**Selecting from crystals of space group C2/m by volume per atom**

This brief records a search among 12 crystals of space group C2/m for a volume per atom of 35.6 Å³ (tolerance 0.9 Å³). Each candidate is calculated in turn with the unnamed plane-wave code at the r2SCAN level. For all candidates, the mean atomic mass is available in advance, as follows.

```
candidate  mean atomic mass (u)
Zn                         65.4
Li2PdO3                    28.0
Hg                        200.6
Bi                        209.0
P                          31.0
C                          12.0
HgC2S2N2                   45.2
In2Se3                     93.3
Mg2C3                      16.9
Pb                        207.2
Te3As2                    106.5
Al3Cu2                     41.6
```

In earlier results for crystals of space group C2/m, the mean atomic mass and the volume per atom mostly rise together, so that a higher mean atomic mass tends to accompany a larger volume per atom. This informs the choice of candidate.

Te3As2 is calculated first. Its volume per atom is 30.8 Å³.

The last value being too low, Hg follows, with a higher mean atomic mass of 200.6 u. It returns 27.8 Å³.

The value for Hg runs counter to the rule of thumb, moving away from the target. Mean atomic mass is therefore not the sole guide, and further candidates are considered. Since the value falls short of the target, the next candidate has a higher mean atomic mass. This is Bi (209.0 u), which yields 35.4 Å³.

Since the value is sufficiently close to the target of 35.6 Å³, this is the crystal that was being looked for. The search required three runs.